The question here is at which biaxial strain in the (110) plane the volume per atom of BeTe (zinc blende) reaches 23.347 Å³, to within 0.060 Å³. We answer it with PBEsol calculations in GPAW 26.7.0. The set of possible runs is fixed: 0, +1.2, +2.4 and +3.6 %.

At +1.2 %, the first value obtained is 22.468 Å³. The current value is too low. It is known that stretching a crystal usually gives it more volume, so +2.4 % is the sensible next step. The run at +2.4 % gives 22.887 Å³.

A straight line through the last two runs reaches the target at about +3.7 %. The nearest available setting is +3.6 %, which gives 23.322 Å³. That is within the tolerance, and the search is complete.

The table below lists every run described above, in the order they were carried out.

```
strain (%)	volume per atom (Å³)
1.2	22.468
2.4	22.887
3.6	23.322
```